Using VASP 6.6.1 with PBE, runs at several settings were made to find the biaxial strain in its plane at which the minimum direct gap of GeSe (single layer) is 0.991 eV, within 0.010 eV. Only the settings -2, -1, 0, +1 and +2 % were available for the runs.

The search begins at 0 %, where the result is 1.144 eV. This is too high, and one run alone does not show which way to go, so a second run was made at -2 %, which gives 0.994 eV. As this falls within the allowed deviation from 0.991 eV, the search stopped here, having taken two runs in total.